**Finding the biaxial strain in the (001) plane that gives Yb2SO (P4/mmm) the in-plane stress we want**

For Yb2SO (P4/mmm), we look for the biaxial strain in the (001) plane that brings the in-plane stress to -2.307 GPa, within 0.400 GPa. Each run uses PBE in the unnamed code. We can only run calculations at -2, -1, +1 and +2 %, so those are the settings we have to work with.

Running first at +2 %, we get 3.587 GPa. Right now we are too high. Here the physics helps: more stretching needs more tensile stress. That points us to +1 %, which gives 1.911 GPa. The last step helps but doesn't reach the target, so we continue to -2 %. That gives -4.709 GPa. Fitting a straight line to the last two results, we land at roughly -0.9 %. The closest setting is -1 %, and there we get -2.197 GPa. We are within the tolerance now, so we can stop. In total it takes four runs.